Finding the strain along [100] under uniaxial stress at which TiVSi2Ge2 (F222) reaches a given density

The task is to determine at which strain along [100] under uniaxial stress the density of TiVSi2Ge2 (F222) comes to 5.710 g/cm³ within 0.006 g/cm³. Each run is a PBE calculation in the unnamed plane-wave code. In this exercise the calculations can be carried out only at the settings -1.6, -0.8, 0, +0.8 and +1.6 %, so the answer must be chosen from among these values.

At +0.8 %, the starting point, the result is 5.725 g/cm³. So far the value is too high. Since stretching a crystal usually lowers its density, the next setting should lie on the side that corrects this, and we therefore try +1.6 %, which gives 5.693 g/cm³. The search therefore ends without a setting that satisfies the tolerance. Between the neighbouring settings +0.8 % and +1.6 % the result passes through the target of 5.710 g/cm³, but neither run lands close enough to it. The best we can offer is +0.8 %, with 5.725 g/cm³. Interpolating linearly between the two results, we would expect to reach the target at about +1.17 %.